## Determination of the number of layers at which WMo2S6 (Cm) attains a prescribed minimum direct gap

The task is to find the number of layers at which the minimum direct gap of WMo2S6 (Cm) reaches 1.188 eV, within 0.040 eV. This is answered by calculations with r2SCAN+D3(BJ) in the unnamed plane-wave code. Only the settings 1, 2, 3 and 4 layers are available for the runs.

Starting at 4 layers, the calculation gives 0.971 eV.

The first run, at the extreme setting, gave a value that was too low, which leaves only one direction open. The run at 3 layers comes next and yields 1.054 eV.

The change was in the right direction but too small. Moving further, to 2 layers, gives 1.212 eV.

The target is thus met within the tolerance, and the search concludes after three runs.

The table below summarises every run described so far, arranged in the order of execution.

| layers | minimum direct gap (eV) |
|---|---|
| 4 | 0.971 |
| 3 | 1.054 |
| 2 | 1.212 |